Calculations with PBEsol in VASP are used to find the pressure at which SnGeSiC (Pmm2) has a mean nearest-neighbour distance of 2.0219 Å, within 0.0040 Å. Runs are available only at the following settings: 0, 5, 10 and 20 GPa.

The first run, at 0 GPa, gives 2.1050 Å. The current value is too high. Since pressure usually brings the atoms closer together, the next run uses 10 GPa, which gives 2.0546 Å.

A straight line through the last two runs reaches the target at about 16.5 GPa. The nearest available setting is 20 GPa, which gives 2.0196 Å. With this result inside the tolerance, the workflow finishes after three runs.